We ask at which pressure the volume per atom of Na3SbAs2Cl2 (Fmm2) reaches 20.418 Å³, within 0.100 Å³, and answer this with calculations using LDA in CP2K 2026.2. We restrict the runs to 0, 1.5, 3, 4.5 and 6 GPa, and no intermediate settings are computed.

The search starts at 6 GPa, where the result is 19.577 Å³. The search now has a value that is too low. Because pressure lowers the volume per atom, it turns to 4.5 GPa, and this run produces 20.142 Å³.

The direction is right, but the step falls short. At 3 GPa, further along, we obtain 20.793 Å³. The target of 20.418 Å³ falls between the results for 3 GPa and 4.5 GPa, and no setting lies between these two. Neither result is within the tolerance. The best available choice is 4.5 GPa, with 20.142 Å³, while a straight line between the two results reaches the target at about 3.9 GPa.

The next table sets out each of these runs in the order in which they were performed.

```
pressure (GPa),volume per atom (Å³)
6,19.577
4.5,20.142
3,20.793
```